We seek the biaxial strain in the (0001) plane at which WSn3S8 (R-3m) has a density of 4.971 g/cm³ (tolerance 0.010 g/cm³). The density is calculated with PET-OMAD-S, using UPET 0.3.1. The runs are restricted to -2.4, -1.6, -0.8 and 0 %, and no other settings are available.

Starting at 0 %, the calculation gives 4.771 g/cm³.

So far the result is too low, and stretching a crystal usually lowers its density. This points to -1.6 %, where we obtain 4.897 g/cm³.

A straight line through the last two runs reaches the target at about -2.54 %. The nearest available setting is -2.4 %, which gives 4.965 g/cm³.

The result agrees with the target of 4.971 g/cm³ within the tolerance, so no further runs are needed.